Using Quantum ESPRESSO 7.5 with PBE, we vary the biaxial strain in the (110) plane for RbBr (rock salt) until its volume per atom comes to 42.43 Å³, within 0.10 Å³. We can run the calculation at -1.5, 0, +1.5 and +3 %, but not at any other setting.

A first run at 0 % yields 43.14 Å³. The current result is too high, and stretching a crystal usually gives it more volume. The search accordingly continues with −1.5 % and obtains 42.37 Å³.

With this, the target is met and the search is complete. By interpolation, the setting for exactly 42.43 Å³ lies near −1.38 %.